For BeBr2 (Ibam) we are looking for the share of Br replaced by I that gives a maximum zone-centre vibration frequency of 588.8 cm⁻¹, with a tolerance of 5.0 cm⁻¹. The calculations use PBE+D3(BJ) in VASP 6.6.1. The settings we can run are 0, 25, 50, 75 and 100 %, and those are the only ones available to us.

We begin at 25 %, which gives 569.7 cm⁻¹. The result is too low, and we need a second point to know which way to move. At 0 % we get 591.0 cm⁻¹. That is within the tolerance, and the search stops after two runs. For the record, an interpolation between runs puts exactly 588.8 cm⁻¹ at roughly 2.6 %.